Adjustment of share of Al replaced by Ru to set the lattice parameter c of LaAlO3 (R-3c)

The share of Al replaced by Ru at which LaAlO3 (R-3c) has a lattice parameter c of 13.1098 Å (tolerance 0.0050 Å) is determined from a series of r2SCAN calculations with the unnamed plane-wave code. Calculations are available only at 0, 7.14, 12.5 and 25 %.

The first run, at 25 %, gives 13.3437 Å.

Run 1 was placed at a boundary setting and returned a value above the target. All remaining candidates lie on one side of it. The next run, at 7.14 %, returned 13.1225 Å.

The last step went in the right direction but not far enough. The next run, at 0 %, gives 13.1101 Å.

This is within the tolerance of the target, and the search ends.